### Search over strain along [110] under uniaxial stress for a target density of YSc2InN4 (I4/mmm)

This search looks for the strain along [110] under uniaxial stress at which YSc2InN4 (I4/mmm) reaches a density of 5.815 g/cm³, within 0.007 g/cm³. I ran the calculations with PBE in VASP 6.6.1. I can only run calculations at the following settings: -4.5, -3, -1.5 and 0 %.

At 0 %, the first result was 5.670 g/cm³.

The value so far is too low. Since stretching a crystal usually lowers its density, I moved to -3 %, which gave 5.766 g/cm³.

From a straight line through the last two runs I expected the target near -4.5 %. The run at -4.5 %, the nearest setting, gave 5.816 g/cm³.

The result lies within the tolerance of the target, so no further runs are needed.